### Tuning the lattice parameter a of ZnPb2S3 (P-3m1) by pressure

Using MACE 0.3.16 with MACE-MPA-0, I looked for the pressure at which the lattice parameter a of ZnPb2S3 (P-3m1) came to 3.9578 Å, allowing a deviation of 0.0030 Å. The set of settings open to calculation was 0, 0.5, 1, 1.5 and 2 GPa, and nothing else.

The starting point was 0 GPa, and the run there gave 3.9990 Å. With the result too high, I used the fact that pressure usually shortens the lattice parameters to pick the side of the next step. 0.5 GPa gave 3.9851 Å. From a linear estimate based on the last two runs, the target lay at about 1.48 GPa. I used 1.5 GPa, the nearest setting available, and got 3.9590 Å. With that run inside the tolerance, the search was complete after three runs.